Among 13 crystals of space group Immm, we look for a crystal whose electronic permittivity equals 3.88 within 0.20. Each candidate is calculated in turn with PBE in VASP 6.6.1. Earlier calculations provide the minimum direct gap for every candidate, as the following table shows.

| candidate | minimum direct gap (eV) |
|---|---|
| Sc2GaN3 | 1.710 |
| Hf2TiO6 | 1.637 |
| Li2PdO2 | 1.685 |
| Si3SnO8 | 3.246 |
| Al2GaN3 | 2.651 |
| TiSn3O8 | 1.681 |
| Sc2InN3 | 1.629 |
| Na2PtO2 | 1.936 |
| Si3GeO8 | 3.519 |
| Al2InN3 | 2.395 |
| Sc2AlN3 | 1.623 |
| NaO | 2.093 |
| HfTiGe2O8 | 1.422 |

The choice follows a trend from earlier results for crystals of space group Immm: those with a larger minimum direct gap mostly show a lower electronic permittivity.

We start with Sc2GaN3, whose electronic permittivity comes out at 9.85. This is too high, so we turn to a crystal with a larger minimum direct gap: Si3GeO8, with 3.519 eV, gives 3.68. This crystal therefore matches the target of 3.88, and the search stops after two runs.